Task: find the thickness of a film with (110) faces at which AlSb (zinc blende) has an ionisation energy of 5.19 eV ± 0.01 eV, using HSE06@PBE in GPAW. The calculations use structures relaxed previously with r2SCAN. No setting other than 4.4, 6.6, 8.8 and 11 Å can be run.

Starting point: 4.4 Å, giving 5.51 eV. Since the first run, at an extreme setting, came out too high, the search can only move in one direction. 8.8 Å is next and yields 5.19 eV. The result is close enough to 5.19 eV, and the search ends here.